### Finding the biaxial strain in the (001) plane that gives SnSiO4 (Pc) a chosen volume per atom

This section describes a search for the biaxial strain in the (001) plane that brings the volume per atom of SnSiO4 (Pc) to 14.698 Å³, within a tolerance of 0.050 Å³. All runs used PBEsol in SIESTA. Only the settings -2, -1, 0, +1 and +2 % are accessible in these calculations.

The search begins at 0 %, with a result of 15.143 Å³. At this point the value is too high. It is known that stretching a crystal usually gives it more volume. Following this, we chose -2 %, which gives 14.689 Å³. This is within the tolerance, so the search is complete. By interpolation between the runs, the exact value of 14.698 Å³ corresponds to about -1.96 %.